Which of these 11 crystals of space group I-4m2 comes to an elastic constant C33 of 71 GPa, within 10 GPa? Each is calculated in turn with SevenNet-0+D3(BJ) using SevenNet 0.13.0.

Previous calculations supply the following values of formation energy:

| candidate | formation energy (eV/atom) |
|---|---|
| ScTaSi2O8 | -3.03 |
| Al3As2P | -0.48 |
| HfSi2SnO8 | -2.75 |
| Hf2SiSnO8 | -2.86 |
| Be4CdSe5 | -0.71 |
| LaTaSi2O8 | -2.93 |
| ScTaSiGeO8 | -2.72 |
| ZrHfGe2O8 | -2.64 |
| Lu2AsPO8 | -2.83 |
| In3As2P | -0.17 |
| Sc2AsPO8 | -2.67 |

Within crystals of space group I-4m2, earlier results link a higher formation energy to a lower elastic constant C33 in most cases. This points the search to the next candidate. First comes LaTaSi2O8, whose elastic constant C33 is 390 GPa. To lower the result, we choose Al3As2P, whose formation energy of -0.48 eV/atom is higher. The calculation gives 115 GPa. The last value is too high. A higher formation energy points to In3As2P, at -0.17 eV/atom, which gives 77 GPa. The search ends with In3As2P: its value of 77 GPa meets the target.